Finding the share of Ge replaced by As that gives Ge (Pm-3m) a chosen lattice parameter a

Using MACE 0.3.16 with MACE-MPA-0, we search for the share of Ge replaced by As giving Ge (Pm-3m) a lattice parameter a of 2.7250 Å, within 0.0007 Å. Runs can only be done at 0, 50, 75 and 100 %.

Starting at 0 %, the calculation yields 2.7112 Å. Because the first run already sat at one end of the range and came out too low, the search can only move to one side. With 75 %, the result is 2.7230 Å. Going further in the same direction, 100 % returns 2.7249 Å. The target of 2.7250 Å is thus met within the tolerance after three runs.